Adjustment of biaxial strain in the (0001) plane to obtain a given phonon-limited electron mobility at 300 K in MgZnO2 (R3m)

For MgZnO2 (R3m), the biaxial strain in the (0001) plane is sought at which the phonon-limited electron mobility at 300 K equals 197.8 cm²/(V s), with a tolerance of 1.0 cm²/(V s). The values are obtained from calculations with PBEsol in Quantum ESPRESSO 7.5. The mobility also draws on other calculations: HSE06 bands from VASP, and GGA electron–phonon couplings from Quantum ESPRESSO. Calculations can be performed only at the following settings: -0.75, 0, +0.75 and +1.5 %.

A first calculation is carried out at -0.75 % and returns 189.6 cm²/(V s). At the limit of the range the value obtained was lower than required. The search therefore moves inward to +0.75 %, for which the calculation gives 206.9 cm²/(V s).

Drawing a straight line through the two most recent runs gives an estimate of about -0.04 %. Of the available settings, 0 % lies nearest, and the run there gives 197.6 cm²/(V s). The result is therefore close enough to the target of 197.8 cm²/(V s), and the search ends after three runs.

All of the runs are collected below, in the sequence in which they were made.

\begin{tabular}{lr}
\hline
strain (\%) & electron mobility at 300 K (cm²/(V s)) \\
\hline
-0.75 & 189.6 \\
0.75 & 206.9 \\
0 & 197.6 \\
\hline
\end{tabular}